Finding the strain along [010] under uniaxial stress that gives Sr2HfTiO6 (Pmm2) a chosen mean nearest-neighbour distance

Here we search for the strain along [010] under uniaxial stress that brings the mean nearest-neighbour distance of Sr2HfTiO6 (Pmm2) to 2.0961 Å, to within 0.0006 Å. Each trial is a calculation with SevenNet-l3i5+D3(BJ) in SevenNet. Only -1, 0, +1 and +2 % are available as settings for the runs, and any answer must be chosen from among them.

A first run at 0 % gives us 2.1011 Å. Because the current value is too high, we need to push it the other way. Here a basic physical fact helps: stretching a crystal usually moves its atoms apart. Following it, we choose -1 % and obtain 2.0965 Å. The result lies within the tolerance, which means the search is finished. Reaching 2.0961 Å took two runs.